Tuning the band gap of TiSiO4 (P2) by biaxial strain in the (100) plane

To establish the biaxial strain in the (100) plane that gives TiSiO4 (P2) a band gap of 5.953 eV, within 0.010 eV, a series of B3LYP calculations is run in VASP 6.6.1. The underlying structures are those obtained from an earlier relaxation with PBEsol. Calculations are available only at -3, -1.5, 0, +1.5 and +3 %.

The first run, at +1.5 %, gives 5.887 eV. The value is too low, and one run alone does not indicate the direction of change. A second run at −1.5 % is therefore made, giving 6.014 eV. The last two results, joined by a straight line, point to about −0.1 %. The nearest available setting is used, at 0 %, and gives 5.957 eV. With this result inside the tolerance, the search is complete after three runs.